**Selecting a crystal with a set electron affinity from films that contain gallium**

The search covers 16 films that contain gallium and looks for an electron affinity of 2.84 eV within 0.07 eV. Each candidate is calculated in turn with PBE0@PBE in GPAW. Structure relaxation was done separately, with PBEsol. Earlier calculations give the band gap of each candidate:

```
candidate            crystal structure                    film  band gap (eV)
GaAgSe2(110)                     I-42d                   8.4 Å            3.1
AlGaIn3As5(010)                     Cm                   4.2 Å            2.9
GaInN2(010)                         Cm                   6.7 Å            2.5
Ga5SbAs2P2(010)                     Cm                   6.0 Å            1.5
Ga3As2P(11-20)                    P3m1                   5.9 Å            1.5
CsGaSe3(010)                    P2_1/c                  12.8 Å            3.6
AlGaSbP(11-20)                     R3m                   4.1 Å            3.0
Ga3SbAs2(100)                     Imm2                   6.2 Å            1.4
GaPO4(100)                         I-4                   7.4 Å            5.9
GaAlN2(110)                     P4/mmm                  18.6 Å            2.7
Ga2SbP(10-10)                        –   8 Å, P at the surface            1.9
Al3GaO6(11-20)                     R-3                   4.8 Å            5.4
AlGa2AsP2(010)                      Cm                   5.9 Å            1.7
Ga5In3As2N10(11-20)                  –  8 Å, As at the surface            2.8
Ga3SbAsP(010)                       Cm                   8.1 Å            2.2
LiGaS2(100)                     Pna2_1                   6.5 Å            4.3
```

Among films that contain gallium, earlier results show that a larger band gap mostly goes with a smaller electron affinity. This guides the choice of candidates.

Run 1: Ga5SbAs2P2(010), giving 4.28 eV.

This is too high, so the next candidate has a larger band gap: CsGaSe3(010), with 3.6 eV. It gives 1.75 eV.

Linear estimate: band gap of about 2.7 eV. Nearest remaining candidate: GaAlN2(110) (2.7 eV), giving 2.80 eV.

This crystal is the match, found after three runs.